We ask at which biaxial strain in the (001) plane the volume per atom of Ti3TaSi3Ge (Pmm2) reaches 14.49 Å³, within 0.03 Å³, and answer with PBEsol calculations in VASP. Here the calculation accepts only a few settings, namely -2.4, -1.2, 0, +1.2 and +2.4 %.

A first calculation at 0 % gives 14.84 Å³. The last value is too high, and stretching a crystal usually gives it more volume. So we step to -1.2 %, where the calculation returns 14.67 Å³. We fit a straight line to the last two runs and read off about -2.5 %. The run at -2.4 %, nearest to that, gives 14.50 Å³. The result matches 14.49 Å³ within the tolerance, which ends the search.